# Which of the crystals of space group Cm that contain nitrogen meets a band gap target

The search covers 11 crystals of space group Cm that contain nitrogen. Sought: a band gap of 2.0 eV within 0.1 eV, calculated with rev-vdW-DF2 in CP2K 2026.2, one candidate per run. The structures used here were first relaxed with PBEsol. The table gives the known mean atomic mass of each candidate.

```
candidate	mean atomic mass (u)
Al2GaIn3N6	46
Al2Ga9InN12	40
ZrHfTa4Nb6N12	72
ScAlN2	25
ScInN2	47
Al3Ga3P2N4	34
NbVN2	43
AlGa9In2N12	44
GaAlN2	31
GaIn3N4	59
Ga3InN4	48
```

Earlier results for crystals of space group Cm that contain nitrogen show that a higher mean atomic mass mostly goes with a smaller band gap. This guides the choice of the next candidate.

Run 1: GaAlN2. Result 3.0 eV.

The result is too high. The next candidate is AlGa9In2N12, with a higher mean atomic mass of 44 u. It gives 1.5 eV.

A straight line through the last two results puts the target at a mean atomic mass of about 40 u. Nearest among those left: Al2Ga9InN12 (40 u), giving 2.0 eV.

The target was 2.0 eV, and this crystal meets it. Search stopped after three runs.